Among 10 crystals that contain zirconium, the workflow seeks one with a formation energy within 0.1000 eV/atom of -3.2050 eV/atom, calculating the formation energy with LDA in VASP for one candidate at a time.

Each candidate's volume per atom, as obtained in earlier calculations, is given here.

| candidate | volume per atom (Å³) |
|---|---|
| ZrHfSiGe (Pmm2) | 17.58 |
| ZrPtSi2 (Pmn2_1) | 15.28 |
| ZrTaSi4 (Pmma) | 15.28 |
| CaZr2PbO6 (P4/mmm) | 13.65 |
| Mg2ZrHfO6 (P4/mmm) | 13.08 |
| BaSrZr2O6 (P4/mmm) | 14.10 |
| Zr2HfMoSi4 (Pm) | 15.98 |
| Zr3V2CN4 (R-3m) | 10.36 |
| Sc4ZrHfSi2O14 (Cm) | 12.62 |
| Sr2ZrRuO6 (P4/mbm) | 12.36 |

Earlier results for crystals that contain zirconium indicate that those with a larger volume per atom mostly have a higher formation energy, and the search uses this.

ZrHfSiGe comes first and gives -0.6052 eV/atom.

Since the value is too high, the next candidate is CaZr2PbO6, whose volume per atom is smaller (13.65 Å³). Result: -3.1597 eV/atom.

The crystal therefore meets the target -3.2050 eV/atom, which completes the search.